Search among 11 crystals of space group Cm for an effective electron mass of 0.21 mₑ (tolerance 0.01 mₑ). Each candidate run separately, RPBE in SIESTA 5.4.2. Geometry from a prior relaxation with PBE.

Minimum direct gap for each candidate, from earlier calculations:

```
candidate     minimum direct gap (eV)
Ga2B2PN3                        1.184
K2Na3Ag3Se4                     1.177
Al2Ga2InSb5                     0.355
Na3Li2Ag3Se4                    0.540
Na3Ag3Au2Se4                    0.831
Sc2TiSiO7                       4.063
Y2SiGeO7                        4.581
YAl2In2N5                       1.493
Si7Ge3                          0.851
ZnBe5O6                         4.212
MgZn6O7                         1.249
```

Previous results for crystals of space group Cm: larger minimum direct gap, mostly larger effective electron mass. Used to order the candidates.

The first candidate, ZnBe5O6, gives 0.56 mₑ.

Above target, so smaller minimum direct gap next: Sc2TiSiO7, minimum direct gap 4.063 eV, gives 3.14 mₑ.

Sc2TiSiO7 moved the result away from the target, against the rule of thumb. Minimum direct gap does not decide alone. Search continues. Since the result was too high, Al2Ga2InSb5 was chosen next for its smaller minimum direct gap of 0.355 eV. A value of 0.03 mₑ was obtained.

Linear estimate puts the minimum direct gap at about 0.570 eV, so Na3Li2Ag3Se4 (0.540 eV) is next. It gives 0.21 mₑ.

This is the crystal sought. Search closed.